The question is at which pressure the lattice parameter a of HfTiO4 (I-4m2) comes to 3.87 Å to within 0.01 Å. It is answered by calculations with SevenNet-l3i5 in SevenNet 0.13.0. The protocol allows calculations at 0, 2.5, 5 and 10 GPa and at no intermediate or further settings.

At 0 GPa the first result is 3.91 Å. At this stage the result is too high, and pressure usually shortens the lattice parameters. Setting 2.5 GPa is therefore run next. It gives 3.90 Å. Drawing a straight line through the two latest results puts the target near 10.0 GPa, so the next run is at 10 GPa. It gives 3.87 Å. That lies within the tolerance, and no further runs are needed.